This work finds, by PET-OMat-S calculations with UPET, the share of Ni replaced by Pt for which the mean nearest-neighbour distance of FeCoNi2 (P4mm) equals 2.553 Å to within 0.004 Å. Runs are available at 0, 25, 50, 75 and 100 % and at no intermediate values.

Initially, at 50 %, the value is 2.544 Å. Below target after one run, the search continues at 75 %, with a result of 2.553 Å. Since this matches the target of 2.553 Å within the tolerance, no further runs are needed.